Target: a net spin moment per atom of 0.58 μB, within 0.07 μB, for one of 10 crystals of space group P-6. Calculations are done one at a time with PBE+U in VASP 6.6.1.

From previous calculations, the volume per atom of each candidate is listed below.

```
candidate	volume per atom (Å³)
Eu2Ag12As7	20.6
Gd2Ni12As4P3	13.4
Gd2Ir12Sb7	19.0
Ba2Mn5Ge3O18	15.0
Eu2Co12Si7	12.9
SrCa2Fe6O12	11.3
Eu7BrClF12	17.1
BaCa2Co6O12	11.1
Gd5Ni6Pd3As7	17.5
Eu2Ni12P7	12.8
```

Among crystals of space group P-6, a larger volume per atom mostly goes with a larger net spin moment per atom, according to earlier results. The choice follows this.

1. Run 1 is Eu7BrClF12. Result: 2.33 μB.
2. The result is above target. Next comes BaCa2Co6O12, whose volume per atom is smaller at 11.1 Å³, and it gives 0.00 μB.
3. Drawing a straight line through the two latest points gives a volume per atom of roughly 12.6 Å³. Eu2Ni12P7, with 12.8 Å³, is nearest and yields 0.00 μB.
4. To bring the value up, Ba2Mn5Ge3O18 is chosen (volume per atom 15.0 Å³, larger). Result: 0.54 μB.

Close enough to 0.58 μB, so this crystal is the answer. Stopped after four runs.